The task is to find the strain along [100] under uniaxial stress that brings the minimum direct gap of YAlGaN3 (Cm) to 3.66 eV within 0.01 eV. To this end, calculations were performed with mBJ in VASP 6.6.1. Before the present calculations, PBE had been used to relax the crystal structures. Runs are possible at -1.5, 0, +1.5 and +3 % and at no other settings.

The initial run was made at 0 % and produced 3.61 eV. To determine the direction of change, given that the value is too low, a second run was made at +1.5 %. It produced 3.57 eV. A straight line through the last two runs reaches the target at about -1.9 %. The nearest available setting is -1.5 %, which gave 3.65 eV. The result is within the tolerance, so no further runs are required.

The runs described above are listed below in the order in which they were carried out.

| strain (%) | minimum direct gap (eV) |
|---|---|
| 0 | 3.61 |
| 1.5 | 3.57 |
| -1.5 | 3.65 |